Task: find the biaxial strain in its plane at which the maximum zone-centre phonon frequency without LO shift of MoSe2 (single layer) reaches 358.28 cm⁻¹, within 0.50 cm⁻¹. Calculations with LDA in GPAW 26.7.0 answer this. Calculations can be set up at -2, -1, 0, +1 and +2 % and at no other settings.

Starting at 0 % gives 360.79 cm⁻¹. The result exceeds the target. A second run at -2 %, to find the direction, gives 365.31 cm⁻¹.

A linear estimate from the last two runs puts the target at about +1.1 %. The run at +1 %, the closest setting, gives 357.98 cm⁻¹. The search ends at +1 %: 357.98 cm⁻¹ meets 358.28 cm⁻¹, after three runs.

Below, the runs appear in the order in which they were made, with their results.

| strain (%) | max. phonon at Γ, no LO shift (cm⁻¹) |
|---|---|
| 0 | 360.79 |
| -2 | 365.31 |
| 1 | 357.98 |